Using PBEsol in VASP, runs at several settings of the biaxial strain in the (001) plane are made until the mean nearest-neighbour distance of Ni3Au3Sn2 (Pm) lies within 0.0005 Å of 2.6136 Å. The available settings are limited to -0.8, 0, +0.8 and +1.6 %.

A first calculation at 0 % gives 2.6070 Å. The value so far is too low. Since stretching a crystal usually moves its atoms apart, the next setting is +0.8 %, which gives 2.6122 Å. The value moved toward the target without reaching it. A run further on, at +1.6 %, gives 2.6147 Å. None of the available settings gives a result within the tolerance. The target 2.6136 Å lies between the results of the neighbours +0.8 % and +1.6 %. The closer one is +1.6 %, at 2.6147 Å. A linear estimate places the target at about +1.25 %.

The table below lists all runs described above, in the order in which they were performed.

```json
[
  {"strain (%)": 0, "mean nearest-neighbour distance (Å)": 2.6070},
  {"strain (%)": 0.8, "mean nearest-neighbour distance (Å)": 2.6122},
  {"strain (%)": 1.6, "mean nearest-neighbour distance (Å)": 2.6147}
]
```